# Crystals of three elements and their minimum direct gaps: finding a match

We have 14 crystals of three elements and want one whose minimum direct gap is 3.0 eV, plus or minus 0.2 eV. One candidate at a time, we calculate it with PBEsol in GPAW. Just so it's clear, the relaxation of the structures was done earlier, with PBE.

What we already know for every candidate is the mean atomic mass, listed here.

| candidate | mean atomic mass (u) |
|---|---|
| SrTiO3 (Imma) | 36.70 |
| MgCdTe2 (R3m) | 97.98 |
| Zr3Sn3N8 (R3) | 52.99 |
| HfTiO4 (P-42_1m) | 48.39 |
| ZrSn3S8 (R-3m) | 58.65 |
| Mg5Te3Se2 (C2/m) | 66.23 |
| ZrTi3O8 (Pm) | 30.23 |
| Sc5GaN6 (C2/m) | 31.55 |
| CsClO3 (Pmn2_1) | 43.27 |
| HfTi3O8 (P2/m) | 37.51 |
| Si3Ge3N8 (C2) | 29.59 |
| Ge2PbTe3 (P-3m1) | 122.54 |
| GaPSe4 (I-4) | 69.43 |
| CaHF (half-Heusler) | 20.03 |

For crystals of three elements, the mean atomic mass and the minimum direct gap have mostly moved in opposite directions in earlier results: a higher mean atomic mass, a smaller minimum direct gap. That tells us where to look next.

So we try Sc5GaN6 first, and the minimum direct gap is 0.8 eV. The result is below the target, so we pick a crystal with a lower mean atomic mass, namely CaHF at 20.03 u, and get 4.9 eV. Using a straight line through the two latest results, we'd want a mean atomic mass of about 25.37 u. Among those left, Si3Ge3N8 is nearest at 29.59 u, and its result is 2.8 eV. Since the result is within the tolerance of the target value, this is the crystal we wanted.